At which strain along [001] under uniaxial stress does the density of Zr2Hf4NbN7 (C2/m) reach 11.065 g/cm³, within 0.009 g/cm³? Calculations with PBE in Quantum ESPRESSO answer this. Runs can only be done at -1.5, 0, +1.5 and +3 %.

The search starts at 0 %. The result is 11.001 g/cm³.

The current result is too low, and stretching a crystal usually lowers its density. The search therefore continues with -1.5 %, which gives 11.062 g/cm³. That lies within the tolerance around the target of 11.065 g/cm³. The search stops here.